### Finding a target band gap within crystals that contain oxygen

The question is which of 15 crystals that contain oxygen reaches a band gap of 7.9 eV, within 0.2 eV. I compute the candidates one by one with HSE12s in VASP 6.6.1. The calculations start from structures previously relaxed with HSE06.

For all candidates, the mean atomic mass is known in advance:

| candidate | structure | mean atomic mass (u) |
|---|---|---|
| SnO2 | rutile | 50.24 |
| SnSiO4 | P4_122 | 35.13 |
| SnO2 | fluorite | 50.24 |
| SnSiO4 | P6_3mc | 35.13 |
| Sr3SiO | Pnma | 61.39 |
| SiSn3O8 | P3m1 | 42.68 |
| SrGeTeO6 | P312 | 42.65 |
| LuMgNO | P4/mmm | 57.32 |
| Li2O | Pnma | 9.96 |
| SnO2 | Pa-3 | 50.24 |
| SnSiO4 | F-43m | 35.13 |
| SnSiO4 | Pmma | 35.13 |
| SnO2 | Fd-3m | 50.24 |
| LaMgNO | P4/mmm | 48.31 |
| YMgNO | P4/mmm | 35.80 |

Earlier results for crystals that contain oxygen show that those with a higher mean atomic mass mostly have a smaller band gap. I used this to choose among the candidates. LaMgNO comes first, and its band gap is 1.3 eV. To bring the value up, I pick SnSiO4 (P4_122), with a lower mean atomic mass (35.13 u), and get 5.0 eV. That is too low, so I take a crystal with a lower mean atomic mass next: Li2O, with 9.96 u. It gives 7.9 eV. This is the crystal I was looking for.